This section records a search for the pressure at which the lattice parameter a of LaAgO2 (R-3m) equals 3.7764 Å to within 0.0060 Å. All runs used LDA in CP2K 2026.2. The answer has to come from runs at 0, 2.5, 5 and 10 GPa, as I cannot run at any other setting.

A first calculation at 2.5 GPa gives 3.7562 Å. So far the value is too low. Since pressure usually shortens the lattice parameters, I moved to 0 GPa, which gives 3.7885 Å. Neither 0 GPa nor 2.5 GPa gives a result within the tolerance, although 3.7764 Å lies between the two, and no setting lies between them. I report 0 GPa as the closest, at 3.7885 Å. A straight line through both results meets 3.7764 Å at about 0.9 GPa.